We look for the biaxial strain in the (10-10) plane at which the mean nearest-neighbour distance of InP (wurtzite) reaches 2.5426 Å within 0.0010 Å, and answer this with HSE06 calculations in VASP. Calculations are possible at -2.4, -1.6, -0.8 and 0 % and at no intermediate or further settings.

The first run, at 0 %, gives 2.5520 Å.

The current result is too high. It is known that stretching a crystal usually moves its atoms apart. The search accordingly steps to −1.6 %, where the value becomes 2.5343 Å.

A linear estimate from the last two runs places the target near −0.85 %. We run at −0.8 %, the closest setting available, and obtain 2.5431 Å.

This is close enough to the target of 2.5426 Å, which ends the search after three runs.